Calculations with PBE, run in VASP, are used to find the strain along [001] under uniaxial stress that gives CsOs2O6 (Fd-3m) a density of 7.352 g/cm³ within 0.005 g/cm³. Runs may be made at 0, +1, +2 and +3 %. No other settings are possible.

A first run is made at 0 %. It gives 7.454 g/cm³. It is known that stretching a crystal usually lowers its density. With the current value too high, this points to +2 % as the next setting, which gives 7.386 g/cm³. From a straight line through the last two points, about +3.0 % is expected to meet the target. The nearest setting is +3 %, and it gives 7.352 g/cm³. The target is 7.352 g/cm³, and this result falls within the tolerance. The search ends after three runs.